**Crystals that contain gallium: locating a crystal by its volume per atom**

Question: which of 11 crystals that contain gallium has a volume per atom of 30.748 Å³, within 0.800 Å³? Volume per atom was calculated one candidate at a time with rSCAN in VASP 6.6.1.

Candidates with their known mean atomic mass:

```
candidate,structure,mean atomic mass (u)
AlGaInP3,P3m1,50.74
AlGaInAs3,P3m1,72.72
GaInCu2O4,P-3m1,46.95
Sc2AlGaO6,R3,28.26
AlGaInSb3,P3m1,96.13
GaInN2,P-4m2,53.14
GaIn2Sb2P,P3m1,95.64
Li2GaAu,F-43m,70.14
AlGaAg2O4,C2/m,47.06
AlGaIn2O6,R3,42.23
AlGaInN3,P3m1,42.26
```

Earlier results for crystals that contain gallium show that those with a higher mean atomic mass mostly have a larger volume per atom. That guides the choice here.

1. The calculated volume per atom of AlGaIn2O6, the first candidate, is 10.581 Å³.
2. Since the value is too low, a higher mean atomic mass is needed. AlGaInSb3, with 96.13 u, gives 31.172 Å³.

This crystal meets the target within the tolerance. Total: two runs.